## Adjusting biaxial strain in the (0001) plane to reach a chosen strain normal to the plane in WC (WC type)

Which biaxial strain in the (0001) plane brings the strain normal to the plane of WC (WC type) to 0.170 %, within 0.030 %? Calculations with PBE, done in CP2K 2026.2, settle this. The choice of setting is limited to -1, -0.5, +0.5 and +1 %.

Run 1 is at +0.5 %. It gives -0.169 %. Result so far: too low. From physics, a crystal that is stretched in a plane usually gets thinner across it. The search therefore continues with -0.5 %, which gives 0.175 %. At -0.5 %, the result is 0.175 %. The target is met after two runs. Exactly 0.170 % lies at about -0.485 %, interpolated between the runs.